This search looks for a crystal with an elastic constant C11 of 112.45 GPa, within 4.00 GPa, among 11 crystals that contain selenium. The elastic constant C11 is calculated with LDA in CP2K, one candidate at a time.

For each candidate, the volume per atom is already known from earlier calculations. The table shows these values.

```
candidate          volume per atom (Å³)
CdHgSeS (R3m)                    26.129
Al2GeSe (I-42d)                  22.977
ZrSeS (P-3m1)                    22.310
In2SeS (P-3m1)                   26.752
GaTlTeSe (R3m)                   28.970
Sc2Ge2Se5 (P-3m1)                22.168
MoTeSe (P6_3mc)                  22.050
ZnSeO4 (I4_1/a)                  11.353
Mg3SeS2 (I-4m2)                  23.545
TiMoSeS3 (P3m1)                  18.012
SbAsSe3 (R3m)                    23.569
```

Earlier results for crystals that contain selenium show that those with a larger volume per atom mostly have a lower elastic constant C11. This guides the choice of candidates. The search starts with ZnSeO4. The result is 170.44 GPa. The value exceeds the target. A crystal with a larger volume per atom is chosen next: TiMoSeS3, at 18.012 Å³. It gives 172.87 GPa. The result for TiMoSeS3 does not follow the rule of thumb. It lies further from the target. Other factors besides the volume per atom matter. Since the value is too high, the next crystal needs a larger volume per atom. CdHgSeS has a volume per atom of 26.129 Å³. Its calculated value is 87.09 GPa. A linear estimate from the last two results points to a volume per atom of about 23.729 Å³. The closest remaining candidate is SbAsSe3, with 23.569 Å³. Its result is 115.37 GPa. This is the crystal the search was looking for. It was found after four runs.